## The lattice parameter a of InAs (zinc blende) as a function of share of In replaced by Ga

For InAs (zinc blende) I wanted the share of In replaced by Ga at which the lattice parameter a reaches 5.840 Å, within 0.020 Å. I searched for it with PBE+D3 calculations in GPAW. The available settings are 0, 25, 50, 75 and 100 %. No runs are possible between or beyond these values.

At 25 %, the first run gave 6.026 Å. The value is too high, and one run alone does not show the direction. A second run at 50 % gave 5.928 Å. Following a straight line through the last two runs leads to about 72 %. The nearest available setting, 75 %, gave 5.830 Å. Since this lies within the tolerance, no further runs were needed. The search took three runs in total.

For reference, here are all of these runs in the order they were carried out.

```
share replaced (%)	a (Å)
25	6.026
50	5.928
75	5.830
```